The target was a Fermi velocity of 2.972 ×10⁵ m/s, within 0.004 ×10⁵ m/s, for Mn2CoPd (P4/mmm), to be reached by choosing the strain along [001] under uniaxial stress. The calculations were done with LDA in SIESTA 5.4.2. The crystal structures had been relaxed with PBEsol before these calculations. The settings open to the runs were limited to -2, -1, 0, +1 and +2 %.

The first calculation was done at 0 % and gave 3.021 ×10⁵ m/s. The value exceeded the target, and one run alone gave no direction. A run at −1 % followed and gave 3.032 ×10⁵ m/s.

The direction proved wrong, and the search went to +1 % on the other side, where the value was 3.002 ×10⁵ m/s. A straight line through the last two runs reached the target at about +3.0 %. The nearest available setting was +2 %, which gave 2.973 ×10⁵ m/s. The result matched the target of 2.972 ×10⁵ m/s within the tolerance, and no further runs were made.